## Setting the lattice parameter c of TiSi2SnC2 (P3m1) by varying the pressure

Calculations with MACE-MPA-0 in MACE 0.3.16 are used to find the pressure at which the lattice parameter c of TiSi2SnC2 (P3m1) equals 9.916 Å within 0.010 Å. The choice is limited to 0, 2, 4 and 8 GPa, since calculations are possible at these settings and at no others.

The first run, at 0 GPa, gives 10.177 Å. It is known that pressure usually shortens the lattice parameters. Because the current value is too high, the next run used 4 GPa and obtained 10.046 Å. A straight line through the last two runs reaches the target at about 8.0 GPa. The nearest available setting, 8 GPa, gives 9.922 Å. That result is within the tolerance, and the search stops after three runs.